Search among films with (010) faces for a set net spin moment per atom

There are 12 films with (010) faces. We need one with a net spin moment per atom of 1.982 μB within 0.070 μB. Each candidate is run separately with PBEsol in the unnamed code.

From earlier calculations, the density of states near the Fermi level of every candidate is known. It is listed below.

```
candidate	crystal structure	film	DOS within 0.2 eV of the Fermi level (states/eV per atom)
MnFe2Co2(010)	Imm2	3.5 Å	1.269
FeCoCu(010)	–	8 Å, Cu at the surface	0.816
Hf2V2SeO7(010)	–	13 Å, Se at the surface	0.562
Nb2Cu3O8(010)	P-1	14.4 Å	0.328
Fe2Ni(010)	Immm	8.4 Å	0.993
Mn2CrMoAs4(010)	–	12 Å, Mo at the surface	0.780
TaCrN2(010)	Cm	6.2 Å	0.567
Fe3CoNiPd(010)	Amm2	5.5 Å	1.107
Ba3IrSO5(010)	–	12 Å, S at the surface	0.386
Fe3NiPdPt(010)	Amm2	5.5 Å	0.921
Mn2CrFeAs4(010)	–	12 Å, Fe at the surface	0.710
Ti3CrN4(010)	C2/m	5.9 Å	0.473
```

The choice follows a trend seen in earlier results. For films with (010) faces, those with a higher density of states near the Fermi level mostly have a larger net spin moment per atom.

Start: Mn2CrMoAs4(010), with a net spin moment per atom of 0.663 μB. Too low. We choose MnFe2Co2(010), with a higher density of states near the Fermi level of 1.269 states/eV per atom. It gives 2.464 μB. By a straight line through the last two results, the target lies near 1.138 states/eV per atom in density of states near the Fermi level. Fe3CoNiPd(010) is closest at 1.107 states/eV per atom. It gives 1.923 μB. This crystal fits the target 1.982 μB. The search ends here, after three runs.